For Al3NiPt (P3m1), we look for the share of Ni replaced by Ti that brings the density to 6.622 g/cm³, within 0.050 g/cm³. Each run uses SevenNet-l3i5 in SevenNet. Here the calculations cover 0, 33.3, 66.7 and 100 % and no other settings.

Our first try is at 33.3 %, and it comes out at 6.956 g/cm³.

We need a lower value but can't tell the direction from one run, so we check 100 %. It gives 6.317 g/cm³.

If we draw a straight line through the last two points, it reaches the target near 68 %. We run the closest available setting, 66.7 %, and get 6.594 g/cm³.

We now hit 6.622 g/cm³ within the tolerance, which finishes the search after three runs.